We look for a crystal among 11 films with (311) faces with a surface energy of 1.152 J/m², to within 0.100 J/m². Each candidate is calculated separately, using PET-OMAD-S in UPET 0.3.1. For each candidate, the mean nearest-neighbour distance is already available from earlier calculations. The values are as follows.

| candidate | crystal structure | film | mean nearest-neighbour distance (Å) |
|---|---|---|---|
| In(311) | fcc | 9.7 Å | 3.15 |
| Nb(311) | bcc | 5.0 Å | 2.66 |
| Ru(311) | fcc | 13.5 Å | 2.59 |
| Al2Pt(311) | antifluorite | 10.7 Å | 2.48 |
| SrB6(311) | Pm-3m | 3.8 Å | 1.82 |
| Pd(311) | fcc | 10.5 Å | 2.67 |
| Rh(311) | fcc | 3.4 Å | 2.52 |
| W(311) | bcc | 13.9 Å | 2.64 |
| LiCd(311) | Fd-3m | 7.8 Å | 2.74 |
| Sr(311) | bcc | 8.0 Å | 3.94 |
| Al(311) | fcc | 3.6 Å | 2.79 |

In earlier results for films with (311) faces, the surface energy has mostly been lower where the mean nearest-neighbour distance is larger, so the mean nearest-neighbour distance serves as a guide for picking candidates. The search begins with Sr(311), whose surface energy is 0.350 J/m². The target lies above this result, so the search continues with In(311), which has a smaller mean nearest-neighbour distance of 3.15 Å. It yields 0.455 J/m². That is too low, so the next candidate has a smaller mean nearest-neighbour distance: Al(311), with 2.79 Å. It gives 1.170 J/m². This crystal therefore meets the target of 1.152 J/m², and the search is complete after three runs.